**Finding the biaxial strain in the (010) plane that gives MgPdF4 (Cmmm) a chosen volume per atom**

Goal: a volume per atom of 12.522 Å³ for MgPdF4 (Cmmm), within 0.020 Å³, by choosing the biaxial strain in the (010) plane. Method: PET-MAD-S 1.6, run in UPET 0.3.1. Runs are available only at -1, 0, +1 and +2 %.

We begin at 0 %. The result is 12.363 Å³. At this point the value is too low. A known fact helps here: stretching a crystal usually gives it more volume. It points the search toward +2 %. The value for +2 % is 12.708 Å³.

Draw a straight line through the last two results. It meets the target near +0.9 %. We run the nearest setting, +1 %, and get 12.527 Å³. That result is close enough to the target of 12.522 Å³. The search stops here.

All runs so far are collected below in the order in which they were carried out.

```
strain (%),volume per atom (Å³)
0,12.363
2,12.708
1,12.527
```